# Tuning the density of InSb (zinc blende) by share of Sb replaced by As

Target: a density of 5.612 g/cm³ for InSb (zinc blende), within 0.005 g/cm³. Calculations with PET-OMAD-S in UPET search over share of Sb replaced by As. Only the settings 0, 25, 50, 75 and 100 % are available for runs.

A first calculation at 50 % yields 5.644 g/cm³. The value exceeds the target, and the right direction is not yet clear. At 0 %, the result is 5.677 g/cm³. A straight line through the last two runs reaches the target at about 98 %. The nearest available setting, 100 %, gives 5.573 g/cm³. The results at 50 % and 100 % bracket the target. At 75 %, between them, the result is 5.615 g/cm³. The result lies within tolerance, and the search is complete after four runs.